**Share of Hf replaced by Zr and the density of Hf2S (P6_3/mmc)**

This section asks one question. What share of Hf replaced by Zr gives Hf2S (P6_3/mmc) a density of 6.43 g/cm³, within 0.30 g/cm³? Runs with r2SCAN in VASP 6.6.1 settle it. The calculations can be done at 0, 37.5, 50, 87.5 and 100 % only.

First, a run at 50 %. It gives 8.42 g/cm³.

The result exceeds the target. We need a second point to find the direction. At 87.5 % we get 6.45 g/cm³. This matches the target within the tolerance, so the search ends after two runs.